## The strain along a shortest lattice vector under uniaxial stress at which ReMoSe4 (single layer) reaches a chosen density of states near the Fermi level

Problem: find the strain along a shortest lattice vector under uniaxial stress for which the density of states near the Fermi level of ReMoSe4 (single layer) is 0.475 states/eV per atom, within 0.004 states/eV per atom. Method: calculations with rev-vdW-DF2, carried out in CP2K 2026.2. The available settings are 0, +0.75, +1.5 and +2.25 %, and no other values can be run.

At 0 %, the first calculation gives 0.448 states/eV per atom.

Next comes +1.5 %, which gives 0.502 states/eV per atom. It is chosen because the first run, made at the extreme setting, gave a value that was too low, so only settings on the opposite side are left to try.

From a straight line through the two latest points, the target should be near +0.75 %. At +0.75 %, the nearest possible setting, we get 0.473 states/eV per atom.

That result is close enough to 0.475 states/eV per atom, and the search stops after three runs.